The aim is to find the biaxial strain in the (001) plane at which TaSF2 (P4/mmm) has a density of 5.36 g/cm³, to within 0.01 g/cm³. Calculations were carried out with PBEsol in SIESTA. Calculations are available only at -1, 0, +1 and +2 %.

The search begins at 0 %, where the result is 5.46 g/cm³.

So far the value is too high. It is known that stretching a crystal usually lowers its density. The search therefore continues with +1 %, and the result is 5.36 g/cm³. The result is within the tolerance, so no further runs are needed. The search required two runs in total.